Calculations with PBE+D3(BJ) in GPAW determine the share of Cd replaced by Bi at which Cd2PCl (P3m1) has a lattice parameter c of 6.859 Å, to within 0.040 Å. The available settings are limited to 0, 5.56, 8.33 and 16.67 %.

The search begins at 8.33 %, with a result of 7.119 Å. This is above the target. To find which way to go, a second run follows at 0 %. It gives 6.844 Å. The target is 6.859 Å, and this result is within tolerance. The search ends after two runs.